At which biaxial strain in the (111) plane does the volume per atom of AgCl (rock salt) hit 21.770 Å³, within 0.020 Å³? We find out by running PBE calculations in VASP. Keep in mind that the calculations can only be done at -3, -2, -1 and 0 %.

First up is 0 %, giving 22.018 Å³. So far the result is too high. We know that stretching a crystal usually gives it more volume, so that points to -2 % as the next setting. It gives 21.777 Å³. Close enough to the target of 21.770 Å³, so we are done after two runs.